# The electron affinity of sheets that contain selenium and a search for a chosen value

The question here was which of the 11 sheets that contain selenium reaches an electron affinity of 3.515 eV to within 0.070 eV. I used LDA in VASP and calculated the candidates one after the other.

The table below lists the band gap of each candidate, taken from earlier calculations.

```
candidate	form	band gap (eV)
Hf3TeSeS4	single layer	0.509
Bi2Se3	2 layers	0.367
Zr2HfSe6	single layer	0.271
Sb4Se5S	single layer	0.933
Sn2Se3S	single layer	0.666
InSe	3 layers	0.802
Ge4SeS3	single layer	1.054
Mo2TeSe3	single layer	1.478
Hf4Se5S3	single layer	0.386
Sn8TeSe4S3	single layer	0.634
Ge4Te2SeS	single layer	0.757
```

Among sheets that contain selenium, a larger band gap mostly goes with a smaller electron affinity, according to earlier results. This helped me decide which candidate to try.

My first calculation was for Bi2Se3, with a result of 5.389 eV. To bring the result down, I went to Ge4SeS3, which has a larger band gap (1.054 eV). Its result was 3.491 eV. This crystal matches the target of 3.515 eV within the tolerance, which ended my search.